### Selecting among gallium-doped crystals that contain oxygen by their changes in volume per atom

The aim is to find, among 10 gallium-doped crystals that contain oxygen, one with a change in volume per atom of 5.5 % to within 0.3 %. I compute the change in volume per atom for one candidate at a time using PBEsol in VASP.

I start from the distance to the site's neighbours values of the candidates, known from earlier calculations and collected in the following table.

```
candidate   crystal structure                      defect  mean distance to neighbours (Å)
Si3GeO8                  Immm  Ga-doped, cell of 36 atoms                           1.9237
ZrTi2Pb3O9               P4mm  Ga-doped, cell of 30 atoms                           2.0998
CO2                    P3_121  Ga-doped, cell of 27 atoms                           1.8042
HfSiSn2O8                Cmm2  Ga-doped, cell of 48 atoms                           2.0296
ZnCoO3                    R-3  Ga-doped, cell of 40 atoms                           1.9274
ScAlO3                    R32  Ga-doped, cell of 40 atoms                           2.0207
PbSO3                  P2_1/m  Ga-doped, cell of 30 atoms                           2.7136
HfGeO4                 I4_1/a  Ga-doped, cell of 24 atoms                           1.8577
MgZn2CdO4                Amm2  Ga-doped, cell of 32 atoms                           1.8797
NbPbO3       cubic perovskite  Ga-doped, cell of 40 atoms                           2.8819
```

Earlier results for gallium-doped crystals that contain oxygen show that those with a larger distance to the site's neighbours mostly have a smaller change in volume per atom. I use this trend to guide the choice of the next candidate. For the first candidate, Ga-doped MgZn2CdO4, the calculation gives -1.8 %. Since the value is too low, the next candidate should have a smaller distance to the site's neighbours. I take Ga-doped CO2 (1.8042 Å), which yields 10.4 %. Drawing a straight line through the two most recent results, I place the target at a distance to the site's neighbours of about 1.8345 Å. Among those left, Ga-doped HfGeO4 (1.8577 Å) lies nearest and gives 0.9 %. I stopped the search once no untried candidate remained with distance to the site's neighbours between 1.8042 Å and 1.8577 Å, the range implied by my results and by the search rule. In total I made three runs. The closest I came was Ga-doped HfGeO4's 0.9 %.